Which of 11 films that contain phosphorus has an ionisation energy of 5.85 eV, within 0.02 eV? I calculated the ionisation energy with HSE06@PBE in GPAW 26.7.0, one candidate at a time. The crystal structures come from an earlier relaxation with PBE.

I start from the band gaps obtained in earlier calculations, which the table below gives for each candidate.

| candidate | crystal structure | film | band gap (eV) |
|---|---|---|---|
| Al5P4N(100) | Imm2 | 3.7 Å | 2.914 |
| GaBP2(11-20) | P3m1 | 5.3 Å | 0.752 |
| Ga5SbP4(100) | Imm2 | 8.0 Å | 1.789 |
| Al2GaInP4(010) | Cm | 7.9 Å | 2.147 |
| AlIn2As2P(010) | Cm | 4.2 Å | 2.457 |
| Ga4InP5(100) | Imm2 | 7.9 Å | 1.973 |
| Al2Ga3AsP4(100) | Imm2 | 7.9 Å | 2.018 |
| K3GaP2(110) | C2/c | 21.8 Å | 1.755 |
| Al2GaAsP2(010) | Imm2 | 5.9 Å | 0.963 |
| MgGeP2(110) | I-42d | 4.1 Å | 2.055 |
| ZnSiP2(110) | I-42d | 5.7 Å | 0.931 |

I relied on a trend seen in earlier results for films that contain phosphorus: where the band gap is larger, the ionisation energy is mostly higher as well. A first run for MgGeP2(110) gives 6.09 eV. That is too high, so I turned next to a crystal with a smaller band gap: Ga5SbP4(100), whose band gap is 1.789 eV. It gives 5.55 eV. A straight line through the last two results puts the target at a band gap of about 1.937 eV. Of the remaining candidates, Ga4InP5(100) comes closest (1.973 eV), and it gives 5.78 eV. A straight line through the last two results puts the target at a band gap of about 2.029 eV. Of the remaining candidates, Al2Ga3AsP4(100) comes nearest, at 2.018 eV. It gives 5.88 eV. After four runs, the search ends without a match. From the results so far and the rule that guided the search, I expected the wanted crystal to have a band gap between 1.973 eV and 2.018 eV, but none of the untried candidates falls in that range. The closest result was that of Al2Ga3AsP4(100), at 5.88 eV.